The aim is to identify, among 14 crystals that contain indium, one with an effective electron mass of 0.251 mₑ within 0.010 mₑ, and to this end the candidates are calculated one at a time with PBEsol in GPAW. Previous calculations supply the minimum direct gap of all candidates considered here, which are listed in the following table.

| candidate | minimum direct gap (eV) |
|---|---|
| AlInAs2 (Pmn2_1) | 0.594 |
| Al2GaIn2As5 (Cm) | 0.564 |
| YGa2InO6 (R3) | 2.596 |
| Mg3In2GeO8 (Cm) | 1.967 |
| AlGaInAs3 (Cm) | 0.540 |
| LaAl2InO6 (R32) | 2.002 |
| Al2Ga3InAs6 (P31m) | 0.417 |
| AlIn4SbP4 (I-4) | 0.797 |
| AlGa2InS6 (R3) | 1.121 |
| KInSe2 (I4/mcm) | 1.758 |
| Li2In2Te3S (C2) | 1.381 |
| GaInSe2 (Pmn2_1) | 1.068 |
| ScAlInN3 (Cm) | 2.064 |
| NbInO4 (P-4m2) | 2.347 |

Among crystals that contain indium, a larger minimum direct gap has mostly gone together with a larger effective electron mass in earlier results, which provides a guide for the search.

The search begins with Al2Ga3InAs6, whose effective electron mass comes out as 0.043 mₑ.

This falls short of the target, and the search therefore turns to a crystal with a larger minimum direct gap, namely AlGa2InS6 (1.121 eV). Its result is 0.112 mₑ.

The last two results, joined by a straight line, point to a minimum direct gap of about 2.539 eV. The search therefore continues with YGa2InO6, whose minimum direct gap of 2.596 eV is the closest among those left, and obtains 0.258 mₑ.

This is accordingly the crystal that the search set out to find.